# A target formation energy among crystals of space group Pm

The question is which of 9 crystals of space group Pm has a formation energy of -0.180 eV/atom, within 0.030 eV/atom. I calculated the formation energy with rev-vdW-DF2 in VASP, one candidate at a time. These are the volume per atom values from earlier calculations, one per candidate:

```
candidate    volume per atom (Å³)
Ti2Te5Se                    25.72
Ti2WMoS8                    18.22
ReSnTe2Se2                  25.54
HfPtSe3S                    22.22
Ge3SnSe2S2                  23.17
MgGeTe3                     30.03
Sn4AsS2Cl                   26.04
Hg3SnTeSe3                  29.52
Ge3PbTe2SeS                 26.52
```

The earlier results for crystals of space group Pm point to a trend: a larger volume per atom mostly goes along with a higher formation energy. That's what guides the choice here. Starting with Ti2WMoS8, the calculated formation energy is -1.152 eV/atom. The value falls short, so the search moves to a larger volume per atom. Hg3SnTeSe3, with 29.52 Å³, comes out at -0.099 eV/atom. That's above the target. Next is Sn4AsS2Cl, whose volume per atom is smaller at 26.04 Å³, and it gives -0.483 eV/atom. Since the result is below the target, I picked a crystal with a larger volume per atom, Ge3PbTe2SeS with 26.52 Å³, and got -0.237 eV/atom. After four runs, I have to report that the search came up empty. The results and the search rule both point to a volume per atom somewhere between 26.52 Å³ and 29.52 Å³, and there's no untried candidate in that interval. Ge3PbTe2SeS's value of -0.237 eV/atom was the nearest we got.